Which isotropic strain brings the energy above the undeformed crystal of TiO2 (rutile) to 9 meV/atom? We accept anything within 3 meV/atom. To find out, we run PBEsol in the unnamed code. The catch is that runs exist for +0.6, +1.2, +1.8, +2.4 and +3 % and for nothing in between.

The first run is at +2.4 %. It gives 36 meV/atom. The value came out too high. What we know is that the energy rises as the crystal is deformed further. So +1.2 % is the sensible next step. It gives 9 meV/atom. That result falls inside the tolerance. The search ends here, with two runs in total.